We look for the biaxial strain in the (0001) plane at which the mean nearest-neighbour distance of HfWN2 (P-6) reaches 2.0824 Å within 0.0010 Å, and answer this with PET-OMat-S calculations in UPET. The available settings are -2.25, -1.5, -0.75 and 0 %, and no others.

A first calculation at 0 % gives 2.1078 Å. So far the result is too high, and stretching a crystal usually moves its atoms apart. The search therefore continues with -0.75 % and obtains 2.0992 Å. A straight line through the last two runs reaches the target at about -2.22 %. The nearest available setting is -2.25 %, and it gives 2.0825 Å. This lies within the tolerance of the target, so the search ends.